Searching films that contain germanium for a given ionisation energy

I ask which of 11 films that contain germanium has an ionisation energy of 7.6 eV, within 0.1 eV, and calculate the ionisation energy for one candidate at a time with revPBE in SIESTA 5.4.2. Before these calculations I relaxed the crystal structures with a different method, PBEsol. The following table collects the band gaps of the candidates, taken from earlier calculations.

| candidate | crystal structure | film | band gap (eV) |
|---|---|---|---|
| Ge2Sb2Te5(010) | Cm | 6.0 Å | 0.5 |
| TiGe2O6(001) | C2 | 11.6 Å | 3.5 |
| Si4GeC3(010) | Cm | 8.0 Å | 0.6 |
| Si2Ge3Sn(11-20) | P3m1 | 6.1 Å, H-capped | 1.6 |
| Si2GeC(100) | Pmn2_1 | 10.1 Å | 0.3 |
| Si3Ge(010) | Cc | 6.7 Å, H-capped | 0.6 |
| CdGeP2(110) | I-42d | 8.1 Å | 0.9 |
| GeTe(11-20) | R3m | 12.5 Å | 0.6 |
| MgGeO3(100) | C2/m | 12.4 Å | 3.1 |
| ZnBeGeSnP4(100) | I-4 | 8.1 Å | 0.8 |
| SiGeO4(001) | P-42_1m | 5.6 Å | 2.8 |

The choice is guided by a trend seen earlier for films that contain germanium. Where the band gap is larger, the ionisation energy is mostly higher as well. The first candidate is Ge2Sb2Te5(010), and its ionisation energy comes out as 4.1 eV. Too low. I therefore pick MgGeO3(100), whose band gap is larger at 3.1 eV, and obtain 7.6 eV. So this is the crystal the search was meant to find.